A target elastic constant C11 among crystals of the Cu3Au type

We have 12 crystals of the Cu3Au type and want one with an elastic constant C11 of 282 GPa, give or take 20 GPa. The elastic constant C11 is obtained from PET-OMAD-S calculations in UPET, for one candidate after another. We already have the volume per atom for each candidate from previous calculations:

| candidate | volume per atom (Å³) |
|---|---|
| NbIr3 | 14.6 |
| LaIn3 | 26.0 |
| BaBi3 | 32.4 |
| PtRu3 | 13.7 |
| Mg3Sn | 21.8 |
| Ag3Bi | 19.6 |
| InPd3 | 15.6 |
| HgPd3 | 15.7 |
| NaPb3 | 28.6 |
| GaAu3 | 16.7 |
| Ag3Sn | 18.2 |
| Cd3Au | 19.1 |

The choice is guided by what earlier results show for crystals of the Cu3Au type, namely that a larger volume per atom mostly comes with a lower elastic constant C11.

The search begins with NaPb3, which gives 46 GPa. To bring the value up, we pick Ag3Bi, whose volume per atom of 19.6 Å³ is smaller. This yields 109 GPa. The result lies below the target. We therefore move to PtRu3, with a smaller volume per atom of 13.7 Å³, and obtain 540 GPa. The linear estimate from the last two results places the target near a volume per atom of 17.2 Å³. The closest remaining candidate is GaAu3, at 16.7 Å³, which yields 139 GPa. A linear estimate based on the last two results suggests a volume per atom of about 15.6 Å³. We therefore calculate InPd3, whose volume per atom of 15.6 Å³ is the nearest remaining, and find 183 GPa. Too low. The next candidate, NbIr3, has a smaller volume per atom (14.6 Å³) and gives 494 GPa. The search ends without a match. On the results so far and the rule guiding the search, the crystal sought should have a volume per atom between 14.6 Å³ and 15.6 Å³, yet none of the untried candidates falls in that range. The closest result was that of InPd3, at 183 GPa.